Question: which of 13 crystals of two elements reaches a longitudinal speed of sound of 6.14 km/s, to within 0.10 km/s? Candidates are run one after another with PET-OMAD-S in UPET 0.3.1. Here is the mean atomic mass of every candidate, known beforehand:

| candidate | structure | mean atomic mass (u) |
|---|---|---|
| ScCu | CsCl type | 54.3 |
| Al3Ag | Cmmm | 47.2 |
| Ta7W | Im-3m | 181.3 |
| MgS | P6_3mc | 28.2 |
| AuSn | NiAs type | 157.8 |
| Li3In2 | R-3m | 50.1 |
| HfBe5 | P6/mmm | 37.3 |
| Al3Pt5 | Cmmm | 132.0 |
| LuN | rock salt | 94.5 |
| SrAg | P4/mmm | 97.7 |
| TaN | I4_1md | 97.5 |
| Si9Sn | Imm2 | 37.1 |
| NiSe | rock salt | 68.8 |

Earlier results for crystals of two elements show that those with a higher mean atomic mass mostly have a lower longitudinal speed of sound. This helps decide which candidate to try next. We start with LuN, which gives 5.27 km/s. The result is below the target, so the next candidate should have a lower mean atomic mass. ScCu, with 54.3 u, comes out at 5.15 km/s. Against the rule of thumb, ScCu moved the result away from the target. The mean atomic mass clearly isn't the whole story, so the search goes on. Since that is too low, we pick MgS, whose mean atomic mass is lower at 28.2 u. Its result is 6.12 km/s. This is the crystal the search was after, found after three runs.